Our goal is a density of 3.377 g/cm³, within 0.300 g/cm³, and the candidates are 13 crystals of two elements. Each is calculated separately with PBE using the unnamed plane-wave code. Below, the candidates are listed together with their mean atomic mass, which is already known.

| candidate | mean atomic mass (u) |
|---|---|
| W2F3 (P6/mmm) | 84.93 |
| Li2Au (cubic Laves) | 70.28 |
| Ba2Re (Pn-3m) | 153.62 |
| As2O (rutile) | 55.28 |
| CaB (R-3m) | 25.44 |
| InAs (P6_222) | 94.87 |
| Sn3P4 (P4/mmm) | 68.58 |
| Ba3As2 (P-3m1) | 112.37 |
| CsRe2 (I4_1/amd) | 168.44 |
| Rb2Ag3 (P6/mmm) | 98.91 |
| Mg2Hf (antifluorite) | 75.70 |
| Be2Se (Pnma) | 32.33 |
| MnSi (zinc blende) | 41.51 |

Among crystals of two elements, a higher mean atomic mass has mostly gone together with a higher density in earlier results, and the search uses this to decide which candidate to try. We start with Sn3P4, for which the calculation gives 5.036 g/cm³. That result is too high, so a crystal with a lower mean atomic mass comes next: MnSi, whose mean atomic mass is 41.51 u. It gives 3.463 g/cm³. With that, the search is over, since this crystal matches the target within the tolerance after two runs.